At which biaxial strain in its plane does the film height of VBrO (single layer) come to 5.26 Å, within 0.01 Å? Runs with PBEsol in Quantum ESPRESSO were made to find out. No runs were possible between or beyond the listed settings, which were -0.75, 0, +0.75 and +1.5 %.

The run at 0 % came first and gave 5.24 Å. Too low so far. One run alone could not show the direction, and a second was made at +1.5 %, with 5.16 Å. The last step had gone the wrong way, so the next run was made on the other side, at -0.75 %. It gave 5.29 Å. The search ended without a match. The settings -0.75 % and 0 % are neighbours, and their results bracketed 5.26 Å, yet both fell outside the tolerance. The nearest was 0 %, at 5.24 Å. Linear interpolation between them placed the target at about -0.30 %.